This part searches for a value of the biaxial strain in the (0001) plane that brings the volume per atom of WMoSeS3 (P3m1) to 18.0 Å³. Results within 0.1 Å³ count as a match. The method is SevenNet-l3i5+D3(BJ), and the program is SevenNet. We were limited to runs at -4.5, -3, -1.5 and 0 %.

The search begins at -3 %. Here the result is 17.2 Å³. So far the result is too low. Since stretching a crystal usually gives it more volume, the next setting should be 0 %. The run with 0 % gives 18.0 Å³. This result is within the tolerance of the target. The search ends here.